The following question is considered: at which strain along [001] under uniaxial stress is a transverse strain of -0.147 % obtained for TiSi (Pnma), within 0.030 %? It is answered by calculations with AM05 in SIESTA. The settings open to calculation are restricted to -1.5, -0.75, +0.75 and +1.5 %.

A value of 0.338 % results from the first run, at -1.5 %. Because the current result is too high and a crystal that is stretched in one direction usually shrinks across it, the search proceeds to +0.75 %. The value found there is -0.157 %. This value lies within the tolerance of the target, so the search is concluded after two runs. If the runs are interpolated, exactly -0.147 % corresponds to about +0.705 %.